For NbAlRu2 (P4/mmm), the biaxial strain in the (100) plane yielding a mean nearest-neighbour distance of 2.6403 Å to within 0.0009 Å is sought. r2SCAN calculations with VASP are used for this purpose. Runs could be performed at -1.5, -1, -0.5 and 0 % only.

At 0 %, a value of 2.6576 Å is obtained. The current value was too high. Given that stretching a crystal usually moves its atoms apart, a run at -0.5 % was carried out, and 2.6517 Å was found. A straight line through the last two runs reaches the target at about -1.47 %. The nearest available setting, -1.5 %, gives 2.6404 Å. With 2.6404 Å at -1.5 %, the target is reached. In total, three runs were required.